For NaNbN2 (R-3m), the aim is an effective electron mass of 0.740 mₑ within 0.006 mₑ, reached by varying the biaxial strain in the (0001) plane. The runs use r2SCAN in VASP 6.6.1. Calculations are available only at the settings 0, +1, +2 and +3 %.

The first run, at 0 %, gives 0.626 mₑ. The value from the first run, made at the end of the available range, is too low. The search accordingly moves to the settings that remain on one side, beginning with +1 %, which gives 0.660 mₑ. A linear estimate from the last two results places the target near +3.4 %. The closest setting available, +3 %, yields 0.739 mₑ. With the result inside the tolerance, the search is complete after three runs.